Target: an elastic constant C44 of 40 GPa, within 5 GPa, among 8 crystals with the bcc structure. Each candidate is calculated with optB86b-vdW in VASP 6.6.1, one after the other. Earlier calculations give the mean nearest-neighbour distance of each candidate, listed below.

| candidate | mean nearest-neighbour distance (Å) |
|---|---|
| Ta | 2.8561 |
| Nb | 2.8610 |
| W | 2.7391 |
| Ag | 2.8185 |
| Au | 2.8329 |
| Na | 3.6191 |
| In | 3.2654 |
| Mn | 2.3981 |

Earlier results for crystals with the bcc structure show that those with a larger mean nearest-neighbour distance mostly have a lower elastic constant C44. The search uses this to choose the next candidate.

For Mn, the first candidate, the result is 124 GPa.

To lower the result, the search moves to a larger mean nearest-neighbour distance, choosing Ta (2.8561 Å). Its result is 79 GPa.

The linear estimate from the last two results is a mean nearest-neighbour distance of about 3.2530 Å. The closest remaining candidate is In, with 3.2654 Å. It gives 10 GPa.

Since the value is below the target, a crystal with a smaller mean nearest-neighbour distance is chosen next. This is Nb, at 2.8610 Å, and it gives 18 GPa.

Result of the search: no match. Over four runs, the computed values together with the search rule have placed the expected mean nearest-neighbour distance between 2.8561 Å and 2.8610 Å, and no untried candidate is in that range. The closest value obtained is 18 GPa for Nb.